### Screening crystals of two elements for a wanted minimum direct gap

Goal: among 11 crystals of two elements, find one whose minimum direct gap is 3.817 eV, allowing 0.100 eV either way. We run PBE+D3 in ABINIT for one candidate at a time. All geometries were relaxed with PBE+D3(BJ) beforehand.

The table below gives the mean atomic mass of each candidate, which is known beforehand.

```
candidate         mean atomic mass (u)
InTe (P6_3/mmc)                    121
InSe (P-6m2)                        97
PbI2 (R-3m)                        154
InSe (R3m)                          97
SnS2 (CdI2 type)                    61
GaS (P6_3mc)                        51
ZnCl2 (P4_2/nmc)                    45
GaSe (P6_3/mmc)                     74
Bi2Te3 (R-3m)                      160
AlCl3 (C2/m)                        33
CdI2 (P-3m1)                       122
```

In earlier results for crystals of two elements, the crystals with a smaller minimum direct gap were mostly the ones with a higher mean atomic mass, so we use the mean atomic mass to guide the search.

1. Our first calculation is for PbI2. The result is 2.187 eV.
2. Since that falls short, we go for a lower mean atomic mass. InTe, with a mean atomic mass of 121 u, gives 0.296 eV.
3. The result for InTe went the wrong way, so the mean atomic mass alone does not decide it. We continue with the search. Since that falls short, we go for a lower mean atomic mass. AlCl3, with a mean atomic mass of 33 u, gives 5.215 eV.
4. A straight line through the last two results puts the target at a mean atomic mass of about 58 u. Of the candidates left, SnS2 comes nearest (61 u), and it gives 1.654 eV.
5. A linear estimate based on the last two results lands at a mean atomic mass of about 44 u. The nearest remaining candidate, ZnCl2 (45 u), gives 3.789 eV.

The result falls inside the tolerance, so this crystal is the one we were after.